Calculations with PBEsol in GPAW were used to find at which biaxial strain in the (100) plane the strain normal to the plane of SnSiO4 (P2) came to -1.16 %, within 0.10 %. Only -1.6, -0.8, +0.8 and +1.6 % were available as settings for the runs.

The search began at -1.6 %, which gave 1.09 %. The last value was too high. The next setting, +0.8 %, was taken from the side indicated by the fact that a crystal that is stretched in a plane usually gets thinner across it, and the run gave -0.57 %.

A linear estimate from the last two runs put the target at about +1.65 %, so the next run was at +1.6 %, the closest setting available. It gave -1.12 %. This met the target within the tolerance. In all, three runs were made.